The task is to find the strain along [110] under uniaxial stress at which TiO2 (I4_1/amd) has a uniaxial stress of 3.31 GPa, to within 0.30 GPa. The calculations use Buckingham in LAMMPS 22 Jul 2025. Only the following settings are available for runs: -2, -1, +1 and +2 %.

Starting at −2 %, we find −3.22 GPa. At this stage the value is too low. Physics helps with the next step: more stretching needs more tensile stress. We therefore choose −1 %, which gives −1.61 GPa. From a straight line through the last two points we estimate +2.1 %. The closest setting available is +2 %, giving 3.21 GPa. That is within the tolerance, and the search is complete.